The question is which of 12 crystals that contain oxygen has an effective electron mass of 0.544 mₑ, within 0.080 mₑ. I calculate the effective electron mass with LDA in VASP 6.6.1, one candidate at a time. Before these calculations, all structures had been relaxed with HSE06.

The table below lists the minimum direct gap of each candidate from earlier calculations.

| candidate | minimum direct gap (eV) |
|---|---|
| Li2MoO4 (spinel) | 4.082 |
| TaGaO4 (P2/c) | 3.621 |
| Ba2Sn3O8 (C2/m) | 2.733 |
| SnSiO4 (F-43m) | 3.015 |
| LaTaO4 (Pbca) | 2.546 |
| Zn2GaNO2 (Cmc2_1) | 1.115 |
| ScTaPb2O6 (I4/m) | 2.340 |
| TiSiO4 (F-43m) | 4.348 |
| Cd4SiGeO8 (P2/m) | 0.834 |
| Au2MoO4 (spinel) | 0.393 |
| Ca2Ge3O8 (C2/m) | 3.535 |
| ScTaPb2O6 (P2_1/c) | 2.490 |

I picked the candidate using earlier results for crystals that contain oxygen, where the effective electron mass is mostly larger when the minimum direct gap is larger.

1. I began with ScTaPb2O6 (I4/m). Its effective electron mass comes out as 0.289 mₑ.
2. The value lies below the target, which points to a larger minimum direct gap. The next candidate is Ba2Sn3O8, with 2.733 eV, and it yields 0.356 mₑ.
3. A straight line through the last two results puts the target at a minimum direct gap of about 3.836 eV. Of the remaining candidates, TaGaO4 comes nearest (3.621 eV), and it gives 0.907 mₑ.
4. The straight line through the last two results meets the target near a minimum direct gap of 3.036 eV, so I ran SnSiO4, whose minimum direct gap of 3.015 eV is the closest left. It gives 0.503 mₑ.

That is within tolerance of the target, so this is the crystal the search was for.